Choosing a crystal with a set band gap from a group of crystals that contain sodium

This search looked for a crystal among 14 crystals that contain sodium with a band gap of 1.198 eV, within 0.100 eV. The band gap was computed one candidate at a time, with WC in FLEUR. For the geometry, structures that had previously been relaxed with r2SCAN were used. The table below gives the mean atomic mass of every candidate, which was known before the search.

| candidate | structure | mean atomic mass (u) |
|---|---|---|
| NaAuAs | P6_3/mmc | 98.29 |
| NaHg | Cmcm | 111.79 |
| NaAgAs | P6_3/mmc | 68.59 |
| NaCl | rock salt | 29.22 |
| NaBiTe2 | I4_1/amd | 121.79 |
| BaNaNb2O6 | P4/mmm | 44.21 |
| K2NaSb | P6_3mc | 55.74 |
| NaRhO2 | R-3m | 39.47 |
| NaPt3C | P6/mmm | 124.05 |
| NaLaHf2O6 | P4/mmm | 61.49 |
| NaSn2BiO6 | P4/mmm | 56.54 |
| NaTaN2 | R-3m | 57.99 |
| Ba3NaN | P6_3/mmc | 89.80 |
| NaCuO2 | Cmcm | 29.63 |

The choice was guided by earlier results for crystals that contain sodium, in which a higher mean atomic mass was mostly found together with a smaller band gap.

1. For the first candidate, NaAgAs, the band gap was 0.000 eV.
2. Because the result was too low, the search turned to a lower mean atomic mass. BaNaNb2O6, with a mean atomic mass of 44.21 u, gave 0.000 eV.
3. This was too low, so a crystal with a lower mean atomic mass was chosen next: NaCl, whose mean atomic mass was 29.22 u. It gave 5.069 eV.
4. From a straight line through the last two results, the target corresponded to a mean atomic mass of about 40.67 u. Among the candidates left, NaRhO2 was nearest at 39.47 u. Its result was 1.233 eV.

This met the target: NaRhO2 gave 1.233 eV, and four runs had been needed in total.